So, for Fe2CoNi (P2/m), we're looking for the strain along [010] under uniaxial stress where the volume per atom comes out at 11.306 Å³, within 0.005 Å³. Each run is a PET-OMat-S calculation in UPET 0.3.1. The runs available to us cover -2, -1, 0, +1 and +2 %, and nothing in between.

Our first run is at +1 %, and it returns 11.372 Å³.

Here is the reasoning. The value is too high, and stretching a crystal usually gives it more volume. Following that, we pick -1 % and get 11.319 Å³.

Since the step was in the right direction but too small, -2 % is next, and it gives 11.305 Å³.

That is within the tolerance, so we stop.

Between the runs, an interpolation puts exactly 11.306 Å³ at about -1.93 %.